Here we search for the pressure that gives TaVN2 (P-6) a mean nearest-neighbour distance of 1.9845 Å, within 0.0005 Å. Each run is a calculation with LDA in SIESTA 5.4.2. The available settings are 0, 1.5, 3, 4.5 and 6 GPa, and runs can only be done at these values.

The calculation at 0 GPa comes first and gives 1.9892 Å. The current result is too high. We can use what we know, namely that pressure usually brings the atoms closer together, to pick 3 GPa as the next setting. It gives 1.9842 Å. Good, that lies within the tolerance of the target value. The search ends here. Interpolating between the runs, the value would be exactly 1.9845 Å at about 2.82 GPa.